Choosing from crystals that contain nitrogen on the basis of effective hole mass

Among 9 crystals that contain nitrogen, one is sought whose effective hole mass lies within 0.04 mₑ of 1.88 mₑ. The effective hole mass is obtained candidate by candidate from WC calculations in PySCF. The geometries were taken from an earlier relaxation with PBEsol. The following table gives, for each candidate, the band gap as found in earlier calculations.

| candidate | structure | band gap (eV) |
|---|---|---|
| ScInN2 | P-4m2 | 1.2 |
| YAl3N4 | P-43m | 2.3 |
| InBN2 | P-4m2 | 0.8 |
| Sc3AlN4 | P-43m | 2.4 |
| AlBN2 | P3m1 | 4.1 |
| GaN | wurtzite | 1.8 |
| Ga3AlN4 | P-43m | 2.3 |
| InBN2 | P3m1 | 0.8 |
| GaAl3N4 | P-43m | 3.3 |

For crystals that contain nitrogen, earlier calculations indicate that the effective hole mass is mostly larger where the band gap is larger. The selection of candidates follows this trend.

1. ScInN2 is taken first. Its effective hole mass is 1.09 mₑ.
2. With the result below the target, Sc3AlN4 follows, having a band gap of 2.4 eV, which is larger. Its result is 1.91 mₑ.

This crystal meets the target within the tolerance and is the one sought, found after two runs.